## Ti3Ta2Nb2N7 (R3m): the pressure required for a given lattice parameter c

The question was at which pressure the lattice parameter c of Ti3Ta2Nb2N7 (R3m) reaches 52.962 Å, within 0.030 Å. It was answered by calculations with rSCAN in VASP. Only 0, 3, 6 and 12 GPa are available as settings for these runs.

The first run, at 0 GPa, gave 53.260 Å. The run so far gave a value that is too high, and pressure usually shortens the lattice parameters. This points towards 3 GPa, which was run next and gave 53.102 Å.

A linear estimate from the last two runs puts the target at about 5.7 GPa, so the nearest setting available, 6 GPa, was used next. It gave 52.954 Å. The tolerance is met by this value, so the search was concluded.